GaCuSe2 (chalcopyrite): uniaxial strain along z required for a given pressure

The uniaxial strain along z is sought at which GaCuSe2 (chalcopyrite) has a pressure of 1.9 GPa (tolerance 0.1 GPa). Runs are done with PBE in the unnamed plane-wave code. The available settings are limited to -3, -2.25, -1.5 and -0.75 %, and no runs are possible in between.

Starting at -1.5 %, the result is 0.9 GPa. The result so far is too low, and stretching a crystal lowers the pressure in it. On that basis the search continues with -2.25 %, which returns 1.4 GPa.

Fitting a straight line to the last two results puts the target near -3.00 %. A run at -3 %, the nearest available setting, yields 1.9 GPa. That meets the target of 1.9 GPa within the set tolerance, so no further runs are needed.

The following table records each of the runs above in the sequence in which they were made.

```
strain (%)  pressure (GPa)
-1.5                   0.9
-2.25                  1.4
-3                     1.9
```